## A worked example: biaxial strain in the (001) plane and the density of CdCu2SnO4 (C2/m)

The task is to find the biaxial strain in the (001) plane at which CdCu2SnO4 (C2/m) has a density of 6.07 g/cm³. A result within 0.01 g/cm³ counts. We use PBE in GPAW 26.7.0. The available settings are -1.5, -0.75, 0, +0.75 and +1.5 %. No values in between can be computed here.

Run one, at +1.5 %, gives 5.98 g/cm³. We are too low at the moment. Recall that stretching a crystal usually lowers its density. This points us to +0.75 %, which gives 6.02 g/cm³. A linear estimate from the last two runs puts the target near -0.19 %. We take the closest setting we have, 0 %. The result is 6.07 g/cm³. That is within the tolerance, so the search ends.

For reference, the next table repeats each run from the text above, in the sequence in which the runs were carried out.

| strain (%) | density (g/cm³) |
|---|---|
| 1.5 | 5.98 |
| 0.75 | 6.02 |
| 0 | 6.07 |